Tuning the band gap of MgO (rock salt) by thickness of a film with (110) faces

The question is at which thickness of a film with (110) faces the band gap of MgO (rock salt) reaches 2.23 eV, within 0.01 eV. We answer it with MS2 calculations in VASP 6.6.1. Structural relaxation was done beforehand, with PBE. In this protocol, the allowed settings are fixed to 6, 9, 12 and 15 Å. Intermediate settings cannot be run.

We begin with 6 Å, which yields 2.16 eV. We started at the edge of the range of settings, and the value obtained there falls short of the target. This leaves only one side open. The second step therefore takes 12 Å, and the calculation returns 2.29 eV. The target lies between the results at 6 Å and 12 Å, so we try 9 Å, which lies between them. It gives 2.23 eV. At 9 Å, with 2.23 eV, the target of 2.23 eV is met after three runs.